# A chosen formation energy sought among crystals that contain scandium

Sought among 13 crystals that contain scandium: a formation energy of -1.364 eV/atom, within 0.080 eV/atom. Candidates are calculated one at a time with PBEsol in VASP 6.6.1.

The volume per atom of the candidates, from earlier calculations:

```
candidate,structure,volume per atom (Å³)
Sc4GaN5,I4/mmm,10.9
YScGaN3,Imm2,11.8
YScH6O6,P-6,7.9
KScI2N2,P4/mbm,29.8
YSc4BN6,P4mm,11.4
LaSc2BiO6,P-3m1,14.6
LiScAl6,Fm-3m,16.6
YSc2AlN4,Cmmm,11.3
LaSc3O6,P3m1,12.1
ScZrNi4Si4,Cmmm,13.5
ScHf4AlN2,P-6m2,16.3
La2ScAlN4,R3m,13.7
ScInO3,cubic perovskite,12.9
```

Among crystals that contain scandium, those with a larger volume per atom have mostly had a higher formation energy in earlier results, which guides the search.

Candidate 1 is YScGaN3, with a formation energy of -1.267 eV/atom. Above the target, so a smaller volume per atom is tried next. YSc2AlN4, at 11.3 Å³, gives -1.735 eV/atom. Below the target, so a larger volume per atom is tried next. YSc4BN6, at 11.4 Å³, gives -1.383 eV/atom. Match found after three runs: this crystal meets -1.364 eV/atom within tolerance.